Sought here is the pressure at which CuRh (Cmmm) attains a density of 11.137 g/cm³, within 0.030 g/cm³, as calculated with r2SCAN in VASP. Only the following settings are available for the runs: 0, 3, 6 and 12 GPa.

The first run, at 0 GPa, gives 10.595 g/cm³. Because pressure raises the density, a value that is too low calls for a move toward 3 GPa. The run there gives 10.746 g/cm³. According to a straight line through the last two runs, about 10.8 GPa should meet the target. The run at 12 GPa, the closest setting, gives 11.152 g/cm³. This lies within the tolerance, and the search ends here.

In the table that follows, each run is given in the order in which it was performed.

| pressure (GPa) | density (g/cm³) |
|---|---|
| 0 | 10.595 |
| 3 | 10.746 |
| 12 | 11.152 |